### The strain normal to the plane of KTaO3 (cubic perovskite) as a function of biaxial strain in the (110) plane

Calculations with r2SCAN, performed in VASP, are used to determine the biaxial strain in the (110) plane at which the strain normal to the plane of KTaO3 (cubic perovskite) equals -0.681 % to within 0.100 %. Within this study, a crystal can be evaluated at -2, -1, +1 and +2 % only.

Starting at -2 %, one obtains 1.343 %. The result up to this point is too high. Given that a crystal that is stretched in a plane usually gets thinner across it, the setting -1 % is examined next. It gives 0.663 %. According to a linear estimate based on the last two runs, the target should be met at about +1.0 %. At +1 %, the nearest setting that can be used, the result is -0.648 %. The result lies within the tolerance, so the search is concluded.

The runs described above are listed below in the order in which they were carried out.

```
strain (%),normal strain (%)
-2,1.343
-1,0.663
1,-0.648
```